The mean nearest-neighbour distance of HfSe2 (CdI2 type) as a function of share of Hf replaced by Ti: work so far

We want to find the share of Hf replaced by Ti at which the mean nearest-neighbour distance of HfSe2 (CdI2 type) comes to 2.580 Å, to within 0.006 Å, using optPBE-vdW calculations in VASP. We can run the calculation at 0, 25, 50, 75 and 100 %, but not at settings between these values.

A first run at 0 % yields 2.696 Å.

The first run already used the setting at the end of the range, and its value came out too high. Only settings on one side remain, so the next run used 25 %, which gave 2.645 Å.

The last two runs define a straight line that crosses the target at about 57 %. At 50 %, the closest setting we can use, the result is 2.616 Å.

From a linear estimate through the last two points, the target lies near 81 %. We ran the closest available setting, 75 %, and obtained 2.597 Å.

A straight line through the last two runs reaches the target at about 97 %. The nearest setting available is 100 %, and it gives 2.577 Å.

This lies close enough to the target value of 2.580 Å, so no further runs are needed.